Among 14 crystals of space group C2/m that contain selenium, a crystal is sought whose shear modulus lies within 1.0 GPa of 20.9 GPa. The shear modulus is obtained candidate by candidate from PBEsol calculations in VASP. For each candidate, the formation energy has been determined in earlier calculations. These values are as follows.

| candidate | formation energy (eV/atom) |
|---|---|
| KHgSe | -0.686 |
| Na2CdSnSe4 | -0.700 |
| Sb4Te3Se3 | -0.185 |
| La4SeSO4 | -3.207 |
| Pb4TeSe2S | -0.484 |
| GeSn2Se4 | -0.314 |
| BiTeSe | -0.208 |
| Mg2ZnCdSe4 | -0.822 |
| Pb2SeS | -0.541 |
| Pb4Te2SeS | -0.447 |
| Mg6TeSe5 | -1.175 |
| Ba2Bi2Se3O2 | -1.539 |
| Sr2PtSeO6 | -1.650 |
| LiAsSe2 | -0.551 |

The choice among the candidates draws on earlier results for crystals of space group C2/m that contain selenium, in which those with a higher formation energy mostly have a lower shear modulus.

The search started from Mg2ZnCdSe4, for which the calculated shear modulus is 35.8 GPa. The result lies above the target. Accordingly, Sb4Te3Se3 was selected, whose formation energy of -0.185 eV/atom is higher. Its calculation yielded 21.0 GPa. This crystal meets the requirement, and the search is accordingly closed.